I wanted to find out which of 14 crystals of three elements had a density of 4.9 g/cm³, within 0.3 g/cm³. The candidates were calculated one at a time with LDA in the unnamed plane-wave code. The known mean atomic mass of the candidates is listed in the next table.

```
candidate  structure  mean atomic mass (u)
Ga4PN3         P-43m                 43.99
AuPdSb        P4/nmm                141.72
Ga2CdAs2        Cmmm                 80.34
Sc3HfIr8         R3m                154.26
Si2GeSn          R3m                 61.88
MnNiSi      P6_3/mmc                 47.24
W3Mo5N8           Pm                 71.46
B2PN              Cm                 16.65
Ba4I5Cl3          Pm                107.51
Cr2CuSe4      spinel                 69.06
Hf2MoN3         Immm                 82.49
GaAlN2            Cm                 31.18
InAlN2         P-3m1                 42.45
LaIO          P4/nmm                 93.94
```

Since earlier results for crystals of three elements mostly paired a higher mean atomic mass with a higher density, this was used to decide which candidate to try.

1. First, Sc3HfIr8 was calculated, giving a density of 16.0 g/cm³.
2. Since the result was above the target, I moved to a lower mean atomic mass and took InAlN2 (42.45 u). This gave 5.8 g/cm³.
3. The last two results, joined by a straight line, pointed to a mean atomic mass of about 32.58 u. The next candidate was therefore GaAlN2, with 31.18 u, and it gave 4.9 g/cm³.

This crystal was therefore the one sought, found after three runs.